This section searches 8 crystals that contain silicon for a density of 6.7 g/cm³, with a tolerance of 0.1 g/cm³. The calculations use PET-OMAD-S in UPET and proceed candidate by candidate.

The table below lists the mean atomic masses of the candidates, which are already known.

```
candidate         mean atomic mass (u)
SiGePbC (R3m)                    79.98
MgZnSi2N4 (Pc)                   25.24
NiIrRu2Si8 (R3m)                 56.48
SiO2 (P4_12_12)                  20.03
TaSi2 (P6/mmm)                   79.04
CaGaSiH (P3m1)                   34.72
ZrTi2NbSi8 (Pm)                  42.05
Zr3Si3N8 (R3)                    33.57
```

Among crystals that contain silicon, a higher mean atomic mass has mostly gone with a higher density in earlier results. The search uses this to choose among the candidates.

The first candidate is CaGaSiH. Its density comes out as 3.5 g/cm³. Since the value is too low, the next candidate should have a higher mean atomic mass. For SiGePbC (79.98 u), the result is 6.7 g/cm³. This meets the target of 6.7 g/cm³ within the tolerance. The crystal sought has been found after two runs.